The shortest interatomic distance of Cu (fcc) as a function of pressure

For Cu (fcc), we search for the pressure that gives a shortest interatomic distance of 2.486 Å within 0.006 Å. The runs use r2SCAN in the unnamed code. Calculations are available only at -2, -1, 0, 0.9, 2.1, 4.5, 9, 15 and 30 GPa.

The search begins at 30 GPa, with a result of 2.422 Å. The value so far is too low. Since pressure usually brings the atoms closer together, the next run uses 2.1 GPa. It gives 2.520 Å. A straight line through the last two points meets the target near 11.78 GPa. We take 9 GPa, the nearest setting, which gives 2.490 Å. The target is reached within the tolerance. In total, three runs were made.